**Locating a desired maximum zone-centre phonon frequency without LO shift among crystals of space group Pmm2**

This section looks among 15 crystals of space group Pmm2 for one whose maximum zone-centre phonon frequency without LO shift lies within 20.0 cm⁻¹ of 834.1 cm⁻¹. Each candidate was calculated in turn with PBEsol in VASP.

For each candidate, the bulk modulus was already available from earlier calculations. These values are as follows.

| candidate | bulk modulus (GPa) |
|---|---|
| GaInBiAs | 47.5 |
| Mg2ScTa | 74.0 |
| Ta2WMoP4 | 230.5 |
| BaZr2PbO6 | 144.6 |
| Be2Cd4Te5Se | 48.6 |
| Si3PbC4 | 185.3 |
| CaCdAsI | 24.3 |
| HgPb3Te3S | 39.0 |
| GaInAsP | 67.5 |
| CdSnTeSe | 36.9 |
| GeSn2C | 72.9 |
| BeCd2HgS4 | 65.6 |
| CdHg3Te3Se | 43.9 |
| In3Au | 59.1 |
| BaZr2SnO6 | 135.5 |

The choice was guided by earlier results for crystals of space group Pmm2, in which a higher bulk modulus mostly came with a higher maximum zone-centre phonon frequency without LO shift.

A first calculation for Be2Cd4Te5Se gave 444.8 cm⁻¹. As the result was below the target, the next candidate needed a higher bulk modulus. BaZr2PbO6, with 144.6 GPa, gave 708.6 cm⁻¹. I estimated the required bulk modulus at about 190.3 GPa with a straight line through the last two points. Si3PbC4, at 185.3 GPa, was the closest match left and gave 836.4 cm⁻¹. That places the crystal within the tolerance, and the search among the candidates ended there.